## Tuning the lattice parameter b of Ga3In4Sb4As3 (Cm) through the pressure

For Ga3In4Sb4As3 (Cm), the goal is a lattice parameter b of 4.4341 Å, with a tolerance of 0.0060 Å. The setting to vary is the pressure, and each run is a PET-OMat-S calculation in UPET. The available runs cover 0, 1.5, 3 and 4.5 GPa and nothing in between.

Starting from 1.5 GPa, the calculation gives 4.3856 Å. It is known that pressure usually shortens the lattice parameters. With the current value too low, the search moves to 0 GPa and obtains 4.4315 Å. This lies close enough to the target to end the search.